Using MACE-MPA-0 in MACE 0.3.16, we determined the strain along [111] under uniaxial stress required for the volume per atom of AlB3P4 (P-43m) to equal 13.701 Å³ within 0.020 Å³. Runs are available at 0, +1.5, +3 and +4.5 % and at no other settings.

An initial calculation at +1.5 % returned 13.467 Å³.

The next setting, +4.5 %, was selected on physical grounds: the value so far was too low, and stretching a crystal usually gives it more volume. This run gave 13.710 Å³.

With this value inside the tolerance, the search was concluded.

An interpolation between the runs indicates that 13.701 Å³ itself would be obtained at roughly +4.39 %.